This search targets a lattice parameter b of 4.128 Å (within 0.003 Å) for BiSb3Te3Se3 (Cm), varying the share of Se replaced by S. All runs use MACE-MPA-0+D3(BJ) in MACE 0.3.16. Runs can be performed at 0, 16.7, 66.7, 83.3 and 100 %, but not at any intermediate setting.

A first run at 66.7 % gives 4.145 Å. The value is above the target. A second run at 0 % is needed to find the direction, and gives 4.183 Å.

A linear estimate from the last two results points to about 97 %, so we run at 100 % and obtain 4.128 Å. That result meets the target of 4.128 Å within the tolerance, and we stop after three runs.